## Tuning the mean nearest-neighbour distance of Ca2LaPC (P4mm) by biaxial strain in the (001) plane

At what biaxial strain in the (001) plane does the mean nearest-neighbour distance of Ca2LaPC (P4mm) come to 2.4816 Å, within 0.0010 Å? Calculations with r2SCAN in VASP will settle this. The calculations are limited to a fixed set of settings, namely -1.5, -0.75, 0, +0.75 and +1.5 %, and no values in between are available.

The first calculation is done at 0 %. It gives 2.4863 Å.

The value so far is too high. Since stretching a crystal usually moves its atoms apart, the next setting should lie on the side this indicates, and so we take -0.75 %, which gives 2.4814 Å.

That lies within the tolerance of the target, so the search ends here.